## Which biaxial strain in the (001) plane gives SnO2 (rutile) the minimum direct gap I want

The question here is which biaxial strain in the (001) plane gives SnO2 (rutile) a minimum direct gap of 3.213 eV, within 0.020 eV. I calculated it with GLLB-SC in GPAW 26.7.0. Before these calculations, the structures had been relaxed with PBEsol. Runs are possible at -1.6, -0.8, 0, +0.8 and +1.6 % and at no other settings.

Starting at 0 %, I get 3.023 eV.

The result is too low. I made a second run at -0.8 % to find the direction, and it gives 3.118 eV.

By a straight line through the two latest results the target lies at about -1.60 %. At -1.6 %, the closest available, I get 3.218 eV.

That is close enough to 3.213 eV, so I ended the search here.

For reference, I have collected all of these runs below in the order I ran them.

| strain (%) | minimum direct gap (eV) |
|---|---|
| 0 | 3.023 |
| -0.8 | 3.118 |
| -1.6 | 3.218 |